We look for a crystal with an effective hole mass of 0.19 mₑ, within 0.03 mₑ, among 10 crystals that contain zinc. Candidates are calculated one at a time with PBE, using GPAW. The calculations were performed on crystal structures previously relaxed with PBEsol.

Previous calculations provide the band gap for all candidates, summarised here.

```
candidate    structure  band gap (eV)
ZnAl2SiN4           Pm          2.466
Zn2SiSnO6           R3          2.406
MgZn2Te3         P-4m2          1.583
MgZn2O3             R3          1.539
ZnBeS2           P-4m2          3.197
ZnGa2Se4           I-4          1.575
ZnCdSeS           Pmm2          1.019
MgZnCd2Te4        P3m1          1.065
Zn2Cd2Te3Se         C2          0.917
ZnCdHg2S4           Pm          0.449
```

Earlier results for crystals that contain zinc show that those with a larger band gap mostly have a larger effective hole mass. This guides the choice of candidates.

The search begins with ZnBeS2. Its effective hole mass is 0.44 mₑ. Since the value is too high, the next choice is ZnAl2SiN4, with a smaller band gap of 2.466 eV. The result is 0.96 mₑ. Against expectation, ZnAl2SiN4 lies further from the target. The band gap alone does not decide the outcome, so the search goes on. Since the value is too high, the next choice is MgZn2O3, with a smaller band gap of 1.539 eV. The result is 0.73 mₑ. The result is above the target. We therefore move to a crystal with a smaller band gap, namely Zn2Cd2Te3Se (0.917 eV), which gives 0.18 mₑ. This crystal meets the requirement, and the search ends here.